Locating the strain along [1-100] under uniaxial stress that yields a desired density for KLiBi2O6 (R32)

For KLiBi2O6 (R32), we vary the strain along [1-100] under uniaxial stress until the density matches 6.788 g/cm³ to within 0.006 g/cm³, calculated with CHGNet 0.3.0+D3(BJ) in the chgnet package. Calculations are available only at -3, -2, -1 and 0 %.

We start at 0 % and obtain 6.719 g/cm³. The value obtained so far is too low. It is known that stretching a crystal usually lowers its density, so the search moves to -2 % and obtains 6.811 g/cm³. The target lies between the results at -2 % and 0 %, so -1 % is next. It gives 6.790 g/cm³. The result is close enough to the target of 6.788 g/cm³, so no further runs are needed. By interpolation, the setting for exactly 6.788 g/cm³ is about -0.97 %.